We next determine the pressure that gives Sb2Te2S (R3m) a density of 6.590 g/cm³, within 0.030 g/cm³, through a series of PBE+D3 calculations in CP2K 2026.2. Runs are available at 0, 1.5, 3 and 6 GPa and at no other settings.

A first run at 1.5 GPa returns 6.145 g/cm³. The value so far is too low. Since pressure raises the density, the next run moved to 3 GPa, which gave 6.316 g/cm³. From a straight line through the last pair of results, the target should be reached near 5.4 GPa. The nearest setting available to us is 6 GPa, and it yields 6.608 g/cm³. That result lies within the tolerance, and no further runs were needed. The search took three runs in total.